# Adjustment of strain along [1-100] under uniaxial stress toward a set minimum direct gap for WMoS4 (P-6m2)

The target was a minimum direct gap of 1.95 eV for WMoS4 (P-6m2), within 0.01 eV, reached by varying the strain along [1-100] under uniaxial stress. The calculations used GLLB-SC in GPAW 26.7.0. Structure relaxation had been done earlier with PBE+D3(BJ). Runs were possible only at -2, -1, 0, +1 and +2 %.

At 0 %, the first run gave 1.85 eV. Too low, but one point did not fix the direction. A second run at -1 % gave 1.90 eV. A straight line through the last two runs reached the target at about -2.0 %. The nearest available setting, -2 %, gave 1.96 eV. As this lay within the tolerance, the search stopped here, having used three runs.